**Screening crystals of space group Imm2 that contain antimony for a target Debye temperature**

I want to find, among 12 crystals of space group Imm2 that contain antimony, one with a Debye temperature of 218 K, within 4 K. I compute the candidates one after another with PET-OMat-S in UPET 0.3.1.

The candidates and their known mean atomic masses:

| candidate | mean atomic mass (u) |
|---|---|
| GaIn2Sb3 | 110.77 |
| Ga2InSb3 | 103.26 |
| Ga2InSbP2 | 73.00 |
| AlGa2SbAs2 | 73.01 |
| AlIn2Sb3 | 103.65 |
| GaIn2SbN2 | 74.86 |
| B5Sb3As2 | 56.92 |
| GaIn2Sb2P | 95.64 |
| GaIn2Sb2As | 102.97 |
| AlIn2SbP2 | 73.39 |
| TaNbSb2 | 129.34 |
| In3SbAsP | 95.35 |

In earlier results for crystals of space group Imm2 that contain antimony, the ones with a higher mean atomic mass have mostly shown a lower Debye temperature. This guides which candidate I try next.

My first calculation is for AlGa2SbAs2. It gives 299 K. Since the result exceeds the target, I choose In3SbAsP, with a higher mean atomic mass of 95.35 u. It yields 223 K. I estimate with a straight line through the last two results that the target lies at a mean atomic mass of about 96.82 u. The nearest remaining candidate, GaIn2Sb2P (95.64 u), gives 229 K. The result for GaIn2Sb2P went against the expected direction, so the mean atomic mass is not all that matters. I carry on with the search. With the result above the target, I go to a higher mean atomic mass and calculate GaIn2Sb2As (102.97 u). It gives 215 K. The result is close enough to 218 K, so this crystal is my answer.